Problem: which of 12 crystals that contain tantalum has a Debye temperature of 412.60 K within 6.00 K? The Debye temperature is calculated one candidate at a time with MACE-MPA-0 in MACE 0.3.16.

Earlier calculations give the following values of mean nearest-neighbour distance for the candidates.

<table>
<tr><th>candidate</th><th>structure</th><th>mean nearest-neighbour distance (Å)</th></tr>
<tr><td>Li16TaNbP8O</td><td>R3</td><td>2.35</td></tr>
<tr><td>LiTaTeO6</td><td>Imma</td><td>2.02</td></tr>
<tr><td>TiTa2Co8W</td><td>P3m1</td><td>2.48</td></tr>
<tr><td>TaHg3</td><td>Cu3Au type</td><td>3.06</td></tr>
<tr><td>KLiTa2S6</td><td>Cmmm</td><td>2.55</td></tr>
<tr><td>Ta2Co3Si4</td><td>P-3m1</td><td>2.34</td></tr>
<tr><td>TaC</td><td>WC type</td><td>2.28</td></tr>
<tr><td>Ta3NbC2</td><td>P2_1/m</td><td>2.19</td></tr>
<tr><td>Ta3NbRh12</td><td>Im-3m</td><td>2.76</td></tr>
<tr><td>YTaO4</td><td>P2_1/c</td><td>2.03</td></tr>
<tr><td>TiTaSi</td><td>Pnma</td><td>2.58</td></tr>
<tr><td>TaNb2Sb</td><td>Ama2</td><td>2.73</td></tr>
</table>

Earlier results for crystals that contain tantalum show that those with a larger mean nearest-neighbour distance mostly have a lower Debye temperature. This guides the choice of the next candidate.

The first run, on TiTa2Co8W, yields 359.66 K. The value is below the target, which calls for a smaller mean nearest-neighbour distance. TaC, at 2.28 Å, gives 375.73 K. The result falls short of the target. The next candidate has a smaller mean nearest-neighbour distance: Ta3NbC2 (2.19 Å), giving 422.40 K. No untried candidate has a mean nearest-neighbour distance in the interval from 2.19 Å to 2.28 Å, which is where the results and the search rule put the wanted crystal. The search therefore stops here, after three runs. Of the crystals computed, Ta3NbC2 came closest, with 422.40 K.